# Status of the search among crystals that contain calcium for a wanted minimum direct gap

The task is to find, among 15 crystals that contain calcium, a crystal whose minimum direct gap is 1.5 eV to within 0.2 eV. Each candidate is calculated separately using GPAW with PBE0@PBE. All structures were relaxed beforehand with PBEsol, and I kept them fixed for the calculations reported here. For every candidate I already have the mean atomic mass, given in this table.

```
candidate            mean atomic mass (u)
CaZr3Pb2O9 (Amm2)                   58.14
Ca3In2As4 (Pnnm)                    72.17
CaCd2P2 (P-3m1)                     65.37
CaCN2 (R-3m)                        20.03
Ca2OsH6 (Fm-3m)                     30.71
Ca4Sb2O (I4/mmm)                    59.98
RbCaInP2 (P-4m2)                    60.46
CaH2 (Pnma)                         14.03
BaCaZr2O6 (Amm2)                    45.59
Ca3P2O8 (R-3m)                      23.86
BaCaZrHfO6 (Pmmm)                   54.31
CaZnCd2O4 (Amm2)                    49.28
BaCa2Sn3O9 (P4/mmm)                 47.84
Sr2CaWO6 (P2_1/c)                   49.52
CaZrAl2O6 (P4/mmm)                  28.13
```

Earlier results for crystals that contain calcium show that those with a higher mean atomic mass mostly have a smaller minimum direct gap, and I used this to guide my choice.

1. The first calculation, for Ca3P2O8, gives 8.4 eV.
2. Above target, so the next candidate is CaCd2P2, with a higher mean atomic mass of 65.37 u. It gives 2.3 eV.
3. A straight line through the last two results puts the target at a mean atomic mass of about 70.81 u. Of the remaining candidates, Ca3In2As4 comes nearest (72.17 u), and it gives 1.4 eV.

This crystal meets the target of 1.5 eV, and I stopped the search here.